Target: mean nearest-neighbour distance of ZrTiPb2O6 (Pmm2) at 2.0122 Å ± 0.0010 Å. Variable: strain along [100] under uniaxial stress. Method PET-MAD-S 1.6, program UPET 0.3.1. Runs are available only at -1.5, -0.75, 0, +0.75 and +1.5 %.

Initial setting +0.75 %, result 2.0082 Å. Value too low. Probe at +1.5 % to find the direction: 2.0079 Å. Wrong way. Try 0 %: 2.0098 Å. From a linear fit to the last two runs, target near -1.89 %. Closest setting -1.5 % gives 2.0272 Å. Bracketed by -1.5 % and 0 %. Run at -0.75 %, in between: 2.0160 Å. The two neighbouring settings -0.75 % and 0 % bracket the target of 2.0122 Å, yet both results are outside the tolerance, so the search stops here. Nearest result: 2.0098 Å, for 0 %. Linear estimate of where the target would be reached: -0.29 %.